## Searching crystals that contain indium for a specified effective electron mass

The aim is to identify, among 16 crystals that contain indium, a crystal whose effective electron mass is 0.40 mₑ within 0.01 mₑ. Candidates are calculated sequentially with PBE, using ABINIT 10.8.3.

The candidates and their band gap, known from earlier calculations, are as follows.

| candidate | band gap (eV) |
|---|---|
| Y3AlIn2N6 (P4mm) | 0.49 |
| AlGa2InS6 (Cm) | 0.98 |
| YAl2In3N6 (Cm) | 0.89 |
| YSc2InN4 (P4mm) | 0.45 |
| MgIn4CdO8 (F-43m) | 1.34 |
| AlInO3 (R32) | 2.35 |
| YAlInN3 (Cm) | 1.28 |
| AlInBN3 (Cm) | 0.90 |
| ScGaIn2N4 (P3m1) | 0.82 |
| ScAlInN3 (P3m1) | 1.69 |
| Be2InN2Cl (P-6m2) | 0.82 |
| Al3Ga4InN8 (Cm) | 1.78 |
| ScGaIn2O6 (R3) | 2.27 |
| ScZnInO4 (R3m) | 1.72 |
| GaIn2BN4 (Cm) | 0.34 |
| ScAl2InO6 (P-3m1) | 2.82 |

The selection relies on a trend seen in earlier results for crystals that contain indium: a larger band gap mostly accompanies a larger effective electron mass.

1. ScZnInO4 is calculated first. Its effective electron mass is 0.26 mₑ.
2. This is below the target, so a crystal with a larger band gap is taken next: ScAl2InO6, with a band gap of 2.82 eV. It gives 0.45 mₑ.
3. The last two results, taken on a straight line, reach the target at a band gap of approximately 2.53 eV. The candidate closest to this value is AlInO3 (2.35 eV), for which the result is 0.26 mₑ.

The search ends without a match. Given the results so far and the rule that guided the search, the wanted crystal should have a band gap between 2.35 eV and 2.82 eV, yet none of the untried candidates falls in that interval. The closest result was that of ScAl2InO6, at 0.45 mₑ.